Question: at which strain along [110] under uniaxial stress does the density of Ba2ZrTiO6 (P4/mmm) reach 5.869 g/cm³, within 0.004 g/cm³? Calculations with MACE-MPA-0 in MACE 0.3.16 answer it. Settings are limited to -1.5, -0.75, 0, +0.75 and +1.5 %.

At 0 %, the first run gives 5.916 g/cm³. The value so far is too high. Since stretching a crystal usually lowers its density, the next run uses +1.5 %, which gives 5.871 g/cm³. This is within tolerance of the target, so the search ends.